For In3AsP2 (Cm), find the share of In replaced by Al that gives a mean nearest-neighbour distance of 2.4352 Å, to within 0.0070 Å. You compute each setting with MACE-MPA-0 in MACE 0.3.16. You can run the calculation only at 0, 33.3, 66.7, 83.3 and 100 %.

Run one uses 100 % and returns 2.3909 Å. Since the first run sits at an end of the available range and falls short of the target, the search continues on the one side that is left. The next run uses 66.7 % and gives 2.4313 Å. The value is within the tolerance, and the search ends after two runs.